Which of 13 sodium-doped crystals that contain oxygen has a change in volume per atom of -0.84 %, within 0.20 %, is determined by calculating the change in volume per atom of one candidate at a time with HSE06 in the unnamed plane-wave code.

Values of distance to the site's neighbours for the candidates, as obtained in earlier calculations, are collected below.

| candidate | crystal structure | defect | mean distance to neighbours (Å) |
|---|---|---|---|
| TiO2 | I4_1/amd | Na-doped, cell of 54 atoms | 2.2893 |
| SiO2 | P3_221 | Na-doped, cell of 27 atoms | 2.2394 |
| Ca2Nb2O7 | Fd-3m | Na-doped, cell of 44 atoms | 2.3476 |
| TaNO | C2/m | Na-doped, cell of 48 atoms | 2.5317 |
| ZrO2 | P2_1/c | Na-doped, cell of 24 atoms | 2.3087 |
| SrO2 | Cmcm | Na-doped, cell of 48 atoms | 2.6008 |
| CaRuO3 | P6_322 | Na-doped, cell of 30 atoms | 2.4373 |
| LiO | P6_3/mmc | Na-doped, cell of 72 atoms | 2.2479 |
| GeO2 | P4_2/mnm | Na-doped, cell of 48 atoms | 2.0995 |
| RuO2 | P4_2/mnm | Na-doped, cell of 24 atoms | 2.1903 |
| Ta2O5 | C2/c | Na-doped, cell of 28 atoms | 2.2513 |
| KNbO3 | Amm2 | Na-doped, cell of 30 atoms | 2.8359 |
| Ag3SO4F | P-43m | Na-doped, cell of 36 atoms | 2.4352 |

Among sodium-doped crystals that contain oxygen, a larger distance to the site's neighbours has in earlier results mostly gone with a smaller change in volume per atom, and the choice is made accordingly.

The first calculation, for Na-doped Ca2Nb2O7, gives 0.07 %.

The result is too high. The next candidate therefore has a larger distance to the site's neighbours: Na-doped CaRuO3, at 2.4373 Å, which gives 0.64 %.

Against the rule of thumb, Na-doped CaRuO3 lies further from the target than the previous candidate. The distance to the site's neighbours is therefore not the only factor, and the search goes on. With the value too high, the next choice is Na-doped SrO2, whose distance to the site's neighbours of 2.6008 Å is larger. The calculation gives -0.12 %.

From the last two results, a linear estimate locates the target at a distance to the site's neighbours of about 2.7557 Å. Na-doped KNbO3, at 2.8359 Å, is the closest candidate left and gives -0.81 %.

With this result the target of -0.84 % is met within the tolerance, and the search among the crystals ends here.